Searching crystals that contain indium for a wanted band gap

We search 8 crystals that contain indium for a band gap of 2.6 eV. The tolerance is 0.1 eV. Candidates are calculated one at a time with G0W0@PBE in VASP. The atomic positions and cells had already been relaxed with r2SCAN+D3(BJ). The table gives the known mean atomic mass of each candidate:

| candidate | structure | mean atomic mass (u) |
|---|---|---|
| ScInS3 | P3m1 | 51.2 |
| InSe | C2/m | 96.9 |
| In4SeS3 | P1 | 79.3 |
| ScInTe3 | P3m1 | 108.5 |
| GaInSe2 | P-6m2 | 85.6 |
| In4TeSeS2 | P3m1 | 91.2 |
| ScInSe3 | P3m1 | 79.3 |
| Ga3InS4 | P3m1 | 56.5 |

Among crystals that contain indium, a higher mean atomic mass mostly goes with a smaller band gap. Earlier results show this. It guides which candidate to try next. The search begins with In4SeS3, which gives 1.8 eV. The result is too low. Ga3InS4 has a lower mean atomic mass, namely 56.5 u. It comes out at 2.3 eV. Too low. The next choice is ScInS3, whose mean atomic mass is lower, at 51.2 u. Its result is 2.6 eV. This crystal is the one sought. The search took three runs.